## Which of the crystals of space group P-4m2 has the wanted band gap: work so far

Using HSE06 in PySCF 2.15.1, we calculate the band gap of 9 crystals of space group P-4m2 one at a time until we find one at 0.44 eV, within 0.09 eV. We did not relax the structures with the same method. They had been relaxed with PBEsol before these calculations.

The mean atomic mass is already known for each candidate and is listed in the table below.

| candidate | mean atomic mass (u) |
|---|---|
| ZnCdSe2 | 83.93 |
| Hg2TeS | 140.21 |
| Ga4As3P | 66.83 |
| ScAlN2 | 24.99 |
| ZrTiPd2Sn2 | 98.23 |
| Ga3InSb4 | 101.38 |
| GaTlSb2 | 129.41 |
| Al4As3P | 45.46 |
| In4As3P | 89.38 |

For crystals of space group P-4m2, previous results suggest that the mean atomic mass and the band gap tend to move in opposite directions: a higher mean atomic mass mostly means a smaller band gap. The search makes use of this.

Our first calculation was for GaTlSb2. Its band gap is 0.00 eV. That is too low, so the next candidate should have a lower mean atomic mass. We chose ZrTiPd2Sn2, whose mean atomic mass is 98.23 u, and it gives 0.75 eV. Drawing a straight line through the last two results, we expect the target at a mean atomic mass of roughly 111.12 u. Ga3InSb4, with 101.38 u, is the nearest remaining candidate and gives 0.48 eV. That matches the target of 0.44 eV within the tolerance, and the search ends after three runs.